Which biaxial strain in the (001) plane gives ThTc2Si2 (I4/mmm) a strain normal to the plane of 1.3 %, within 0.2 %? Runs with PBEsol in the unnamed plane-wave code settle it. Only -1.6, -0.8, +0.8 and +1.6 % are available as settings for the runs.

A first calculation at +0.8 % yields -1.2 %. The value so far is too low. Since a crystal that is stretched in a plane usually gets thinner across it, the next setting is -0.8 %, which gives 1.2 %. That meets the target 1.3 % within the tolerance. Search complete after two runs.